Using PBEsol in VASP, runs on LiGaS2 (I-42d) are made at several values of share of S replaced by Se until the volume per atom comes to 21.8 Å³, within 0.2 Å³. Calculations could be carried out only at the following settings: 0, 25, 50, 75 and 100 %.

The series began at 0 %, with a result of 19.7 Å³. Because the first run was made at the extreme setting and its result was too low, the search can proceed in one direction only. The run at 25 % followed and gave 20.5 Å³. According to a linear estimate based on the last two runs, the target lies at about 66 %. The nearest possible setting is 75 %, and it gave 22.2 Å³. The target is enclosed by the runs at 25 % and 75 %. A run at 50 %, which lies between them, gave 21.3 Å³. No available setting gives a result within the tolerance. The two settings on either side of the target of 21.8 Å³ are 50 % and 75 %, and the closer of them is 75 %, which gave 22.2 Å³. Linear interpolation between their results indicates a setting of about 64 %.

The table below records each of these runs in the sequence in which it was performed.

| share replaced (%) | volume per atom (Å³) |
|---|---|
| 0 | 19.7 |
| 25 | 20.5 |
| 75 | 22.2 |
| 50 | 21.3 |